# What biaxial strain in the (111) plane brings SiSn (zinc blende) to the wanted volume per atom

Problem: find the biaxial strain in the (111) plane for which the volume per atom of SiSn (zinc blende) is 26.63 Å³, within 0.05 Å³. Method: calculations with PBEsol, carried out in Quantum ESPRESSO. We are restricted to runs at -0.75, 0, +0.75 and +1.5 %.

The search begins with a run at +1.5 %, which gives 27.59 Å³.
The value so far is too high. Since stretching a crystal usually gives it more volume, the next setting to try is +0.75 %, which gives 27.27 Å³.
A linear estimate based on the last two runs gives about -0.75 %. Running at the nearest setting, -0.75 %, yields 26.66 Å³.
Since this value lies within the tolerance, no further run is needed.